WMoO6 (P4/mmm): setting the band gap by pressure

For WMoO6 (P4/mmm), the question is which pressure gives a band gap of 1.586 eV, to within 0.004 eV. It is answered with GLLB-SC calculations in GPAW. Each structure had first been relaxed with PBE. No settings other than 0, 3, 6 and 9 GPa are available for calculation.

First run: 1.498 eV at 0 GPa. An extreme setting was tried first and gave too low a value. The remaining options all lie on one side, so 6 GPa comes next: 1.559 eV. Drawing a straight line through the last two results gives about 8.7 GPa, so the next run is at 9 GPa, the nearest setting. It gives 1.585 eV. The result is close enough to the target, and no further runs are needed.